# Determination of the biaxial strain in the (0001) plane that yields a prescribed mean nearest-neighbour distance in Ir (hcp)

A sequence of runs with PBE in CP2K is carried out to identify the biaxial strain in the (0001) plane at which the mean nearest-neighbour distance of Ir (hcp) equals 2.6604 Å within 0.0030 Å. The settings considered here are restricted to -3, -2, -1 and 0 %.

An initial run is made at -1 % and results in 2.7165 Å.

It is known that stretching a crystal usually moves its atoms apart. With the current value too high, the calculation was therefore repeated at -3 %, which yielded 2.6616 Å.

This lies within the tolerance, and the search was concluded after two runs.